## Screening crystals that contain tellurium by band gap

Task: find, among 14 crystals that contain tellurium, a crystal whose band gap is 1.24 eV (tolerance 0.10 eV). Method: r2SCAN+D4, program: VASP 6.6.1, one candidate per run. The crystal structures had been relaxed with PBEsol beforehand.

Known in advance for every candidate: the mean atomic mass.

```
candidate    structure  mean atomic mass (u)
Cd4Te3Se        P6_3mc                 113.9
Mg4Te2SeS           P1                  57.9
Cu3Te2            P4mm                  89.2
ZnCdTe2          I-42d                 108.2
TeO2          P4_32_12                  53.2
Cd4HgTe5           R3m                 128.8
La8Te            P-62m                 137.7
LiTeH           Pmc2_1                  45.2
Cu5TeS4             Cm                  57.4
Zn3BeTe4         P-43m                  89.4
NaLiTe2       P6_3/mmc                  71.3
Hg4TeS3          I-42m                 128.3
EuTe         rock salt                 139.8
BiSb3Te4Se2         Cm                 124.3
```

For crystals that contain tellurium, earlier results indicate that the band gap is mostly smaller where the mean atomic mass is higher. The choice of candidates follows this trend. The first candidate is Hg4TeS3. Its band gap comes out at 0.00 eV. The value is below the target. The next candidate, Zn3BeTe4, has a lower mean atomic mass of 89.4 u and yields 2.32 eV. A straight line through the last two results puts the target at a mean atomic mass of about 107.5 u. Of the remaining candidates, ZnCdTe2 comes nearest (108.2 u). It gives 1.52 eV. Fitting a straight line to the last two results gives a mean atomic mass of roughly 114.8 u. Of those left, Cd4Te3Se (113.9 u) is nearest, and its value is 1.17 eV. The result is within the tolerance, so this is the crystal that was looked for.